**Search among crystals that contain tungsten for a wanted Debye temperature**

Among 12 crystals that contain tungsten, we looked for a crystal with a Debye temperature of 409.39 K, within 10.00 K. Each candidate was calculated separately with SevenNet-0 in SevenNet 0.13.0. The mean atomic mass of each candidate was already known and is listed below.

| candidate | structure | mean atomic mass (u) |
|---|---|---|
| Co3W3Si2Ge | P-6 | 95 |
| MgWO4 | Cmcm | 45 |
| K2TiWO6 | P4/mmm | 41 |
| VW2N3 | P-6m2 | 77 |
| CdCuW2O8 | P2 | 56 |
| TaCuW2 | P4mm | 153 |
| W3Sb7 | Im-3m | 140 |
| HfWO4 | Pc | 71 |
| NbWMo2 | Heusler | 117 |
| TaWMoN3 | R3 | 84 |
| TaW2C3 | P-6m2 | 97 |
| WMo | CsCl type | 140 |

Previous results for crystals that contain tungsten pointed to a lower Debye temperature in those with a higher mean atomic mass, and this served as the guide for the search.

The calculation for the first candidate, TaCuW2, gave 183.91 K.

The result was below the target, and we moved to a lower mean atomic mass with TaWMoN3 (84 u), which gave 408.39 K.

This was the crystal in question, found after two runs.